Calculations (r2SCAN, VASP 6.6.1) are used to find at which pressure the minimum direct gap of Ba2TiSnO6 (P4/mmm) equals 2.50 eV, to within 0.01 eV. Prior to these calculations, all structures had been relaxed with PBEsol. Runs are possible only at the following settings: 0, 2.5, 5 and 10 GPa.

Run 1, at 0 GPa: 2.47 eV. Since the first run, at the outermost setting, came out too low, the search is confined to the settings on one side of it. The next run, at 2.5 GPa, gave 2.50 eV. This meets the target of 2.50 eV within the tolerance. No further runs were made.